**Adjusting pressure to reach a given mean nearest-neighbour distance in Ta2Nb2VN5 (Imm2)**

For Ta2Nb2VN5 (Imm2), the pressure giving a mean nearest-neighbour distance of 2.1208 Å, within 0.0007 Å, is located through PBEsol calculations in VASP. Permitted settings for the runs are 0, 2, 4 and 6 GPa. Intermediate values are not available.

At 0 GPa, the result is 2.1228 Å.

The value is too high. Since pressure usually brings the atoms closer together, the next run uses 2 GPa, which gives 2.1192 Å.

Look at 0 GPa and 2 GPa. No other setting lies between them. The target of 2.1208 Å falls between their results. But both results miss the tolerance. So the search ends with 2 GPa as the closest, at 2.1192 Å. Drawing a straight line between the two results gives about 1.1 GPa.